Selecting among films that contain germanium by ionisation energy

Here the aim is to find, among 9 films that contain germanium, one with an ionisation energy of 5.82 eV, within 0.10 eV. The calculations use PW91 in VASP and cover one candidate at a time. The crystal structures had been relaxed with PBE before these calculations.

The table below lists the band gap of each candidate. These values come from earlier calculations.

| candidate | crystal structure | film | band gap (eV) |
|---|---|---|---|
| GeSe2(010) | Fdd2 | 16.1 Å | 1.044 |
| SiGeO4(100) | Cmmm | 15.3 Å | 2.507 |
| SiGe3(10-10) | P6_3mc | 10.4 Å, H-capped | 0.781 |
| SiGe5(100) | Imm2 | 8.1 Å, H-capped | 1.019 |
| Mg2Ge(111) | antifluorite | 7.4 Å | 0.718 |
| Si3GeC2(100) | C2 | 10.2 Å | 0.213 |
| GeSn(110) | zinc blende | 11.0 Å, H-capped | 0.296 |
| SnGeSiC(11-20) | P3m1 | 7.5 Å | 0.159 |
| GeO2(001) | P4_12_12 | 7.3 Å | 1.934 |

The choice is guided by earlier results. For films that contain germanium, those with a larger band gap mostly show a higher ionisation energy.

GeO2(001) is the first candidate. Its ionisation energy is 8.13 eV. The result is too high. The next candidate is SiGe3(10-10), with a smaller band gap of 0.781 eV. It gives 4.50 eV. A linear estimate from the last two results places the target near a band gap of 1.200 eV. The closest remaining candidate is GeSe2(010) (1.044 eV). It gives 5.78 eV. This crystal is the one sought. The search took three runs.